This search seeks the biaxial strain in the (001) plane for which ZnF2 (rutile) has a minimum direct gap of 3.46 eV, with a tolerance of 0.01 eV. Each run is a PBEsol calculation performed in FLEUR MaX-R8.1. Within this study, a crystal can be evaluated at 0, +1, +2 and +3 % only.

Starting at +3 %, one obtains 3.57 eV.

The first run used the extreme setting, and the value it gave is too high. Only settings on one side of the range remain, so +1 % is tried next. It gives 3.49 eV.

Drawing a straight line through the two most recent points, one expects the target at roughly +0.2 %. The run at 0 %, the nearest available setting, gives 3.46 eV.

The result lies within the tolerance, so the search is concluded.